Screening of crystals of space group Pm for a target density of states near the Fermi level

The target is a density of states near the Fermi level of 0.574 states/eV per atom, with a tolerance of 0.010 states/eV per atom, and the candidates are 10 crystals of space group Pm. Their density of states near the Fermi level is calculated individually with WC in Quantum ESPRESSO 7.5. The geometries on which these values rest were obtained by relaxation with PBEsol. For all candidates the mean atomic mass is available in advance. It is listed below.

\begin{tabular}{lr}
\hline
candidate & mean atomic mass (u) \\
\hline
ZrTi2NiSi4 & 44.75 \\
NiPt3Si4 & 94.53 \\
CoNi2PdB4 & 40.75 \\
MnCoNi2B4 & 34.31 \\
CoNi2PtB4 & 51.83 \\
CoPt3Si2Ge2 & 105.70 \\
ZrTi2PdSi4 & 50.71 \\
ZrTi2PtSi4 & 61.80 \\
Ni3Pd3Si2Ge & 69.35 \\
HfNiRu2Si4 & 68.96 \\
\hline
\end{tabular}

For crystals of space group Pm, previous calculations indicate that the density of states near the Fermi level is mostly lower where the mean atomic mass is higher. The candidates are selected on this basis.

The search begins with CoPt3Si2Ge2. Its density of states near the Fermi level is 0.294 states/eV per atom.

Too low a result calls for a lower mean atomic mass. The candidate ZrTi2PtSi4, at 61.80 u, gives 0.577 states/eV per atom.

With this result the search among the crystals is complete, after two runs.